The task was to find which of 10 crystals of four elements had a formation energy of −1.043 eV/atom, within 0.080 eV/atom. The formation energy was calculated with AM05 in Quantum ESPRESSO 7.5 for one candidate at a time.

The mean atomic mass of each candidate was already known and is listed below.

```json
[
  {"candidate": "TaMoCO", "structure": "P3m1", "mean atomic mass (u)": 76},
  {"candidate": "BaCaLi2Bi2", "structure": "P-3m1", "mean atomic mass (u)": 102},
  {"candidate": "BaCaLi2Sb2", "structure": "P-3m1", "mean atomic mass (u)": 72},
  {"candidate": "MgHgTeSe", "structure": "R3m", "mean atomic mass (u)": 108},
  {"candidate": "Zn2Hg2SeS3", "structure": "P3m1", "mean atomic mass (u)": 88},
  {"candidate": "Sc2SiGeO7", "structure": "Cm", "mean atomic mass (u)": 28},
  {"candidate": "RbKCd2F6", "structure": "Fm-3m", "mean atomic mass (u)": 46},
  {"candidate": "Be2Hg2SeS3", "structure": "P3m1", "mean atomic mass (u)": 74},
  {"candidate": "BaCaLi2As2", "structure": "P-3m1", "mean atomic mass (u)": 57},
  {"candidate": "TaMoCN", "structure": "P3m1", "mean atomic mass (u)": 76}
]
```

For crystals of four elements, earlier results had shown that the mean atomic mass and the formation energy mostly rose together, with a higher mean atomic mass giving a higher formation energy. We relied on this when choosing.

First, Be2Hg2SeS3 was calculated, giving a formation energy of −0.393 eV/atom. With the result too high, we chose BaCaLi2As2, whose mean atomic mass of 57 u was lower. Its calculation gave −0.993 eV/atom. With this result close enough to −1.043 eV/atom, the search among the crystals was complete.